The aim here is to find the biaxial strain in the (10-10) plane for which MgTe (NiAs type) has a static permittivity of 18.1, within 0.2, using PBEsol calculations in VASP 6.6.1. Runs are limited to -2, -1, 0, +1 and +2 %, and no intermediate settings are available.

At 0 %, the starting point, the result is 18.9. The value exceeds the target. Since one run alone does not indicate the direction, we try +1 % next and obtain 19.7. From the last two runs, a linear estimate puts the target at roughly -1.0 %. The run at -1 %, the nearest available setting, gives 18.2. This agrees with the target of 18.1 within the tolerance, and the search ends after three runs.